To find the share of Sn replaced by Ge giving SnSe (Pnma) a lattice parameter a of 11.7178 Å (tolerance 0.0300 Å), a series of rev-vdW-DF2 calculations was run in Quantum ESPRESSO. Permitted settings for the runs: 0, 25, 62.5, 87.5 and 100 %.

The search starts at 100 %, with a result of 11.0746 Å. Because the first run was made at an end setting and gave a value below the target, the search can continue on one side only. The next run uses 87.5 % and gives 11.1648 Å.

A straight line through the last two points meets the target at about 11 %, so the next run is at 0 %, the nearest available setting. It gives 11.7188 Å. The deviation from the target is within the tolerance, which ends the search.